Finding a crystal with a set maximum zone-centre phonon frequency without LO shift among crystals of space group Imm2

Goal: find, among 13 crystals of space group Imm2, a crystal whose maximum zone-centre phonon frequency without LO shift is 360.63 cm⁻¹ give or take 10.00 cm⁻¹. Method: LDA, code: SIESTA, one crystal per run.

Before starting, it helps to have the mean nearest-neighbour distance of each candidate at hand. These values come from earlier calculations:

```
candidate    mean nearest-neighbour distance (Å)
TaNbP2                                    2.5005
Ga3Sb2P                                   2.4493
TaNbBi2                                   2.8451
NiPtMo                                    2.6000
Al2GaSb3                                  2.6433
TiNbMo2                                   2.6816
GaIn2Sb2As                                2.6541
GaIn2As2P                                 2.4674
WMo3S8                                    2.3892
GaIn2As2N                                 2.2454
Zn7SeS6                                   2.2968
Cd4HgSe5                                  2.5957
ZnCd2Hg2Te5                               2.7437
```

To pick candidates we lean on earlier results for crystals of space group Imm2: those with a larger mean nearest-neighbour distance mostly have a lower maximum zone-centre phonon frequency without LO shift.

We start with Al2GaSb3, which gives 323.00 cm⁻¹.

The result is below the target. We move to a smaller mean nearest-neighbour distance and pick Cd4HgSe5 (2.5957 Å), which gives 211.12 cm⁻¹.

The result for Cd4HgSe5 moved away from the target, against the rule of thumb, so the mean nearest-neighbour distance is not all that counts. We carry on with the search. To bring the value up we choose a smaller mean nearest-neighbour distance: WMo3S8 has 2.3892 Å and gives 474.09 cm⁻¹.

A straight line through the last two results puts the target at a mean nearest-neighbour distance of about 2.4783 Å. Of the candidates left, GaIn2As2P comes nearest (2.4674 Å), and it gives 329.93 cm⁻¹.

A linear estimate from the last two results points to a mean nearest-neighbour distance of about 2.4507 Å. The closest remaining candidate is Ga3Sb2P, at 2.4493 Å. It gives 356.95 cm⁻¹.

This is within the tolerance, so the search ends with this crystal after five runs.